**Finding a crystal with a chosen minimum direct gap among crystals that contain gallium**

Which of 10 crystals that contain gallium has a minimum direct gap of 1.3 eV, within 0.2 eV? We calculate the minimum direct gap for one candidate at a time. Each run uses PBE0 in VASP. The structures used here come from an earlier relaxation with LDA. We already have the mean atomic mass of each candidate. The table shows these values.

```
candidate     structure  mean atomic mass (u)
GaInN2            P-4m2                  53.1
GaN            wurtzite                  41.9
GaInP2            P-4m2                  61.6
GaInAg2Te4         Fmm2                 113.8
GaAl3N4            P3m1                  25.8
GaInAs2            P3m1                  83.6
Ga3AsP2            P3m1                  57.7
Sc3GaO6              R3                  30.1
GaSb        zinc blende                  95.7
GaInN2             P3m1                  53.1
```

We know something about crystals that contain gallium from earlier results. When their mean atomic mass rises, their minimum direct gap mostly falls. So a candidate with a higher mean atomic mass likely has a smaller minimum direct gap. First comes GaSb. The calculated minimum direct gap is 1.8 eV. This is too high. So we pick a crystal with a higher mean atomic mass: GaInAg2Te4, with 113.8 u. It gives 1.3 eV. The value agrees with 1.3 eV within the tolerance. So this crystal is the one we wanted.